## Tuning the minimum direct gap of GeO2 (rutile) through the pressure

To find where the minimum direct gap of GeO2 (rutile) equals 1.981 eV within 0.020 eV, we vary the pressure and calculate each setting with WC in FLEUR. The structures come from a prior relaxation with PBEsol. We compute this quantity only at 0, 3, 6 and 9 GPa.

The first run, at 0 GPa, gives 1.539 eV. The search starts at one end of the range, where the value turns out too low. The remaining settings all lie on one side, and the run with 3 GPa returns 1.692 eV. Drawing a straight line through the two latest results places the target at about 8.7 GPa. At the nearest setting, 9 GPa, we find 1.986 eV. The result meets the tolerance, and no further runs are needed.